Out of 12 crystals of four elements, the goal is one with an effective electron mass of 0.358 mₑ, within 0.050 mₑ. Candidates are calculated one after another with PBEsol+D3(BJ) in SIESTA. The crystal structures were relaxed beforehand with PBE, not with the method used for these values. The band gap of every candidate is available from previous calculations, listed below.

| candidate | band gap (eV) |
|---|---|
| CaLi4B2O6 (Pnnm) | 4.7 |
| AlGa2InO6 (R3) | 2.2 |
| Na4SiGeS6 (Cm) | 2.2 |
| AlGa2In3P6 (Cm) | 0.8 |
| RbK3Se2Br12 (P-4m2) | 1.5 |
| CsGaBrF2 (Imm2) | 3.1 |
| AlGaIn2O6 (P-6m2) | 1.5 |
| Zn2Al3GaO8 (Cm) | 2.2 |
| CsAlBrF2 (Imm2) | 2.8 |
| Al2Ga2AsP3 (Fmm2) | 1.4 |
| Al3GaInAs5 (R3m) | 0.3 |
| Zn5CdSeS5 (P3m1) | 1.3 |

A rule of thumb from earlier work on crystals of four elements: where the band gap is larger, the effective electron mass is mostly larger. This guides the choice here. The first candidate is Na4SiGeS6, and its effective electron mass comes out at 1.399 mₑ. The result is above the target, so I moved to a crystal with a smaller band gap, namely Al3GaInAs5 (0.3 eV). That gives 0.048 mₑ. A straight line through the last two results puts the target at a band gap of about 0.7 eV. Of the remaining candidates, AlGa2In3P6 comes nearest (0.8 eV), and it gives 0.101 mₑ. That is too low, so the next candidate should have a larger band gap: Al2Ga2AsP3, with 1.4 eV. It gives 0.339 mₑ. So this crystal is the one, found after four runs.